## Adjusting share of Zr replaced by Ti to set the mean nearest-neighbour distance of Zr (fcc)

The aim was a mean nearest-neighbour distance of 2.9464 Å for Zr (fcc), with a tolerance of 0.0060 Å, reached by varying the share of Zr replaced by Ti. All runs were done in UPET at the PET-OMAD-S level. Runs were available for 0, 25, 50, 75 and 100 %, and only for these.

A first run was made at 0 %. It gave 3.1552 Å.

The first run used a setting at one end of the range and gave a value that was too high. The search therefore moved to the only side left and tried 50 %, which gave 2.9592 Å.

Moving in the same direction, the next run was at 100 %, which gave 2.8671 Å.

At 75 %, between 50 % and 100 %, where the target had been bracketed, the result was 2.9445 Å.

With this the target of 2.9464 Å was met within the tolerance, and the search stopped.